### Screening crystals of space group R3c for a target band gap

Which of these 12 crystals of space group R3c has a band gap of 3.115 eV, within 0.100 eV? The band gap is calculated with r2SCAN in the unnamed plane-wave code, one candidate at a time.

Earlier calculations already give the volume per atom for every candidate, as listed here.

| candidate | volume per atom (Å³) |
|---|---|
| ScCrO3 | 10.51 |
| CrBiO3 | 11.90 |
| CaHgI3 | 40.22 |
| AlInC3N6 | 12.27 |
| ScAlO3 | 9.76 |
| InBiO3 | 14.49 |
| SrHgBr3 | 35.84 |
| HfCdO3 | 12.77 |
| SrHgCl3 | 31.41 |
| AlInO3 | 10.17 |
| CaHgH3 | 14.47 |
| CaHgBr3 | 33.05 |

As a guide, earlier results show that crystals of space group R3c with a larger volume per atom mostly have a smaller band gap.

The first crystal calculated is CaHgBr3. Its band gap is 0.000 eV. That is below the target. Next comes HfCdO3, with a smaller volume per atom of 12.77 Å³, and it gives 3.063 eV. The result falls within the tolerance, so this crystal is the answer and no more candidates need checking.